### Which of the crystals of space group P3m1 that contain hydrogen reaches a wanted band gap

Among 8 crystals of space group P3m1 that contain hydrogen, I search for a band gap of 0.67 eV within 0.03 eV, using PBE in CP2K for one candidate after another.

The formation energy of each candidate is known from earlier calculations and is listed below.

```
candidate  formation energy (eV/atom)
BaAlGeH                         −0.53
SrAlGeH                         −0.50
BaGaGeH                         −0.51
SrGaGeH                         −0.47
SrGaSiH                         −0.41
GaCdGeH                          0.25
AlGePbH                          0.16
CaGaGeH                         −0.42
```

Among crystals of space group P3m1 that contain hydrogen, those with a higher formation energy have mostly shown a smaller band gap in earlier results. I relied on this when selecting candidates. Starting with AlGePbH, I obtain a band gap of 0.00 eV. The result is too low. I move to a lower formation energy and try BaAlGeH (−0.53 eV/atom), which gives 0.71 eV. From a straight line through the last two points, the target should lie at a formation energy of about −0.49 eV/atom. Among the remaining crystals, SrAlGeH at −0.50 eV/atom is closest. It gives 0.66 eV. SrAlGeH meets the target with 0.66 eV, after three runs.